We look for a crystal among 11 crystals with the Heusler structure whose maximum zone-centre phonon frequency without LO shift is 330.9 cm⁻¹, to within 10.0 cm⁻¹. Each candidate is calculated in turn with MACE-MPA-0, using MACE.

The following table lists the candidates together with their known mean atomic mass.

| candidate | mean atomic mass (u) |
|---|---|
| LiGa2Pd | 63.2 |
| NiAg2Sn | 98.3 |
| LiAl2Co | 30.0 |
| Al2RhRu | 64.5 |
| TiAl2Ni | 40.1 |
| LiGa2Ni | 51.3 |
| AlCu2W | 84.5 |
| GdLuIn2 | 140.5 |
| Fe2CoRh | 68.4 |
| AgPd2Sn | 109.9 |
| Ba2AgSb | 126.1 |

Among crystals with the Heusler structure, a higher mean atomic mass has mostly gone together with a lower maximum zone-centre phonon frequency without LO shift in earlier results. The search uses this as a guide. For GdLuIn2, the first crystal calculated, the result is 104.1 cm⁻¹. This is too low, so a crystal with a lower mean atomic mass is next: AlCu2W, whose mean atomic mass is 84.5 u. It gives 261.0 cm⁻¹. From a linear estimate through the last two results, the target lies near a mean atomic mass of 59.6 u. The closest remaining candidate is LiGa2Pd, at 63.2 u, which gives 323.4 cm⁻¹. The search is complete after three runs, with this crystal as the result.